PtSe2 (single layer): finding the biaxial strain in its plane that gives a chosen maximum zone-centre phonon frequency without LO shift

For PtSe2 (single layer), the maximum zone-centre phonon frequency without LO shift depends on the biaxial strain in its plane. Runs with GFN1-xTB in tblite 0.8.0 are used to find where it equals 220.5 cm⁻¹, within 0.5 cm⁻¹. The settings open to calculation are -2, -1, 0, +1 and +2 %.

At +1 %, the calculation yields 216.0 cm⁻¹.

This is too low. One run does not show which way to go, so a second run follows at -1 %. It gives 220.6 cm⁻¹.

This value is close enough to the target of 220.5 cm⁻¹. No further run is needed.